For HfWO5 (Pmn2_1), the biaxial strain in the (010) plane is sought that yields a strain normal to the plane of 0.243 %, with a tolerance of 0.050 %. Answers are obtained from LDA calculations carried out with VASP. Runs could be performed exclusively at -1, -0.5, +0.5 and +1 %, and no intermediate settings were considered.

An initial calculation at +0.5 % yields −0.239 %. The current value is too low. As a crystal that is stretched in a plane usually gets thinner across it, the appropriate next setting is −1 %, for which the calculation returned 0.511 %. A linear estimate based on the last two runs places the target near −0.46 %. The closest available setting is −0.5 %, which yields 0.256 %. With this result inside the tolerance, the search is complete after three runs in total.